This part of the work searches over pressure for GeSnTeS (P4/mmm) until its mean nearest-neighbour distance matches 2.8804 Å to within 0.0040 Å, using r2SCAN calculations in GPAW 26.7.0. We can carry out the calculations at 0, 2, 4 and 6 GPa, and at no other settings.

Starting from 0 GPa, we get 2.9121 Å. Our current value is too high, and pressure usually brings the atoms closer together. That tells us which side to search, so the next setting was 2 GPa, giving 2.8809 Å. This meets the target of 2.8804 Å within the tolerance, and the search is finished.